At which share of Mg replaced by Ni does the bulk modulus of MgTe (NiAs type) come to 93.95 GPa, within 2.00 GPa? This is determined by calculations with MACE-MPA-0 in MACE. The search is confined to 0, 66.7, 83.3 and 100 %, since runs are possible at these settings only.

A first run at 83.3 % gives a value of 80.75 GPa. Too low. With one point the trend is unknown, so 66.7 % is tried next, giving 68.09 GPa.

The value moved away from the target, so 100 %, on the opposite side, is run next. Result: 92.98 GPa. This is within tolerance of the target, and the search ends.